The band gap of Al3GaO6 (Cm) was to be brought to 3.63 eV, within 0.01 eV, by choosing the strain along [100] under uniaxial stress. Each run used PBE in Quantum ESPRESSO 7.5. Runs were possible only at -1, 0, +1 and +2 %.

The first run, at 0 %, gave 3.69 eV. Since the result was too high and the direction was not yet known, a run at −1 % was added. It returned 3.71 eV. The value went the wrong way. The run at +2 %, on the other side, gave 3.63 eV. The result fell inside the tolerance, so no further runs were made. The search took three runs.